### Finding the pressure that gives TaWMo2Si8 (Cmm2) a chosen volume per atom

We want to know at which pressure the volume per atom of TaWMo2Si8 (Cmm2) comes to 13.688 Å³, allowing a deviation of 0.020 Å³. Calculations with PBE in CP2K 2026.2 give the answer. The runs can only be made at the following settings: 0, 1.5, 3 and 6 GPa.

We start at 0 GPa. This gives 13.889 Å³. At this point the value is too high. It is known that pressure lowers the volume per atom, so the search moves to 3 GPa. The result there is 13.689 Å³. That meets the target: at 3 GPa, the value is 13.689 Å³.